Here's a search for the pressure at which Zr3PbO4F6 (Fm-3m) has a density of 6.841 g/cm³ (tolerance 0.030 g/cm³). All runs are r2SCAN, done in the unnamed code. For reference, the setup only allows runs at 0, 4, 8, 12 and 16 GPa.

First run: 0 GPa, giving 6.673 g/cm³.

The value so far is too low. Since pressure raises the density, the next setting to try is 4 GPa, which gave 6.820 g/cm³.

Good enough, as it's inside the tolerance, and the search ends there.